The aim is to find the pressure at which SnPb2O4 (P4_2/mbc) reaches a minimum direct gap of 2.05 eV, to within 0.01 eV. We use AM05 calculations, run in SIESTA. Before these calculations, all structures were relaxed with PBE. We can only run the calculation at 0, 2, 4 and 6 GPa.

Our first run is at 0 GPa and gives 2.01 eV. A first run at the outermost setting gave a value that was too low. The only way to go from there is toward the other end, so we tried 4 GPa next and got 2.08 eV. Following a straight line through the last two runs, the target falls at about 2.3 GPa. So the next run is at 2 GPa, the nearest available setting, giving 2.05 eV. This meets the target of 2.05 eV within the tolerance, so no further runs are needed.